Which of 9 films that contain gallium has an ionisation energy of 3.25 eV, within 0.07 eV? We answer this by calculating the ionisation energy of one candidate after another with revPBE in SIESTA. Prior to these calculations, the structures were relaxed with PBEsol. The band gap of each candidate is known from earlier calculations and is listed below.

```
candidate,crystal structure,film,band gap (eV)
Al3Ga10C2(0001),–,"12 Å, Al at the surface",0.2
Ga3SbAs2(010),Imm2,12.3 Å,0.7
GaP(110),zinc blende,3.8 Å,1.9
Ga2O3(100),C2/m,17.9 Å,2.3
AlGaInAs3(010),Cm,8.2 Å,1.2
GaAlN2(11-20),P3m1,6.3 Å,2.4
VGaC2(11-20),P6_3mc,6.6 Å,0.4
Al2GaIn3As3P3(010),Cm,6.1 Å,0.5
GaAl3N4(11-20),P3m1,7.8 Å,2.6
```

The choice of candidates follows a trend from earlier results for films that contain gallium: a larger band gap mostly comes with a higher ionisation energy.

For Ga2O3(100), the first candidate, the ionisation energy comes out as 6.86 eV. This is above the target, so a crystal with a smaller band gap is next: VGaC2(11-20), with 0.4 eV. It gives 3.90 eV. Since the result exceeds the target, the next candidate has a smaller band gap. This is Al3Ga10C2(0001) (0.2 eV), which gives 3.28 eV. This crystal is therefore the one sought, found after three runs.